Search among elemental crystals for a target heat capacity at 300 K

Among 12 elemental crystals, the search looks for a heat capacity at 300 K of 24.23 J/(K·mol of atoms), allowing 0.10 J/(K·mol of atoms). Each candidate is calculated separately with r2SCAN in VASP 6.6.1.

Each candidate has a mean nearest-neighbour distance from earlier calculations. These are listed below.

| candidate | structure | mean nearest-neighbour distance (Å) |
|---|---|---|
| Cu | P6_3/mmc | 2.53 |
| V | bcc | 2.59 |
| Ru | fcc | 2.68 |
| Os | hcp | 2.68 |
| Rh | fcc | 2.69 |
| Re | hcp | 2.74 |
| Cr | bcc | 2.44 |
| Pd | P6_3/mmc | 2.76 |
| Ge | diamond | 2.46 |
| Ir | R-3m | 2.71 |
| Pd | fcc | 2.77 |
| Te | R-3 | 2.84 |

The search is guided by earlier results for elemental crystals, in which a larger mean nearest-neighbour distance mostly came with a higher heat capacity at 300 K.

The search starts with Pd (fcc), which gives 25.79 J/(K·mol of atoms). Too high. A crystal with a smaller mean nearest-neighbour distance is chosen, V (2.59 Å), and gives 24.65 J/(K·mol of atoms). By a linear estimate, the target corresponds to a mean nearest-neighbour distance of about 2.52 Å. Among the remaining crystals, Cu at 2.53 Å is closest. It gives 24.32 J/(K·mol of atoms). With this result inside the tolerance, the crystal is identified and the search is complete after three runs.